## Searching crystals that contain cadmium for a given formation energy

I look for a formation energy of -0.254 eV/atom, within 0.040 eV/atom, among 13 crystals that contain cadmium. The calculations are done with PBE in VASP, one crystal at a time. I already know the mean atomic mass of all candidates. Here it is:

| candidate | mean atomic mass (u) |
|---|---|
| CdNi3Ge4O8 (Pm) | 44.2 |
| In2CdGeO6 (P-6m2) | 51.1 |
| ZnCd3Te4 (P3m1) | 114.1 |
| La2TlCdAg4 (P4/mmm) | 128.3 |
| NaCdAsO4 (Pnma) | 39.2 |
| AlGaCdS4 (P2) | 48.2 |
| In2CdTe4 (Ama2) | 121.8 |
| ZnCd5O6 (C2/m) | 60.3 |
| Cd3Se2S (P-3m1) | 87.9 |
| Cd5Te2S3 (I-4m2) | 91.3 |
| CdHg3Sb4S8Cl4 (Pm) | 80.0 |
| Be3Cd3Se2S4 (P3m1) | 54.2 |
| Zn3CdO4 (P3m1) | 46.6 |

Earlier results for crystals that contain cadmium show that those with a higher mean atomic mass mostly have a higher formation energy. I use this to guide my choice.

1. For NaCdAsO4, the first candidate, I find -1.466 eV/atom.
2. Too low, then. I move to La2TlCdAg4, whose mean atomic mass is higher at 128.3 u, and get -0.277 eV/atom.

That is within the tolerance, so this is the crystal I was looking for.